The target is a mean nearest-neighbour distance of 2.021 Å for Na2Zn2O3 (P2_1/c), with a tolerance of 0.001 Å. The setting varied is the biaxial strain in the (100) plane. Each run uses PBEsol in Quantum ESPRESSO. Calculations could be carried out at -3.6, -2.4, -1.2 and 0 % and at no other settings.

The starting point is 0 %. It gives 2.050 Å. The result so far is too high. It is known that stretching a crystal usually moves its atoms apart. The next run therefore uses -2.4 %. It gives 2.029 Å. By a linear estimate, the target lies at roughly -3.3 %. The run is made at -3.6 %, the nearest available setting. It returns 2.021 Å. This is close enough to the target value of 2.021 Å. The search therefore ends.

For reference, every run from this screening is given below. The rows follow the order of execution.

| strain (%) | mean nearest-neighbour distance (Å) |
|---|---|
| 0 | 2.050 |
| -2.4 | 2.029 |
| -3.6 | 2.021 |